### Looking through crystals of three elements for a given band gap

The question is which of 10 crystals of three elements has a band gap of 1.86 eV, within 0.06 eV. The band gap is calculated for one candidate at a time with TPSS in VASP 6.6.1.

Below, the candidates are listed with their formation energy, taken from earlier calculations.

| candidate | formation energy (eV/atom) |
|---|---|
| TaNb2Mo3 (P4/mmm) | −0.15 |
| GaInN2 (Pmc2_1) | −0.18 |
| NbFeSb (half-Heusler) | −0.32 |
| SrSnO3 (R-3c) | −2.31 |
| Hf2SN2 (P-3m1) | −1.81 |
| MgZn3O4 (I-42m) | −1.75 |
| CaMoO4 (I4_1/amd) | −2.50 |
| TiSi2C3 (P6_3mc) | −0.23 |
| Zn3Te2Se (Imm2) | −0.49 |
| CaSiAs2 (I-42d) | −0.62 |

Among crystals of three elements, the formation energy and the band gap have mostly moved in opposite directions in earlier results: where the formation energy is higher, the band gap is usually smaller. The search uses this as a guide. I start with GaInN2, which gives 0.33 eV. The result is below the target. I turn to a crystal with a lower formation energy, MgZn3O4 (−1.75 eV/atom), which gives 1.35 eV. Below target. The next choice is SrSnO3, with a lower formation energy of −2.31 eV/atom, giving 1.87 eV. This is the crystal that was looked for, so the search ends here.